# Setting the biaxial strain in the (010) plane to obtain a given in-plane stress for Cd3TeSe2 (Cmc2_1)

For Cd3TeSe2 (Cmc2_1), we search for the biaxial strain in the (010) plane that gives an in-plane stress of 0.94 GPa, within 0.20 GPa, using bond-order as implemented in LAMMPS. We compute this quantity only at -2, -1, +1 and +2 %.

A first calculation at -1 % gives -0.76 GPa.

The value so far is too low. Since more stretching needs more tensile stress, the next run uses +1 %, which gives 0.82 GPa.

This result lies within the tolerance, and the search ends.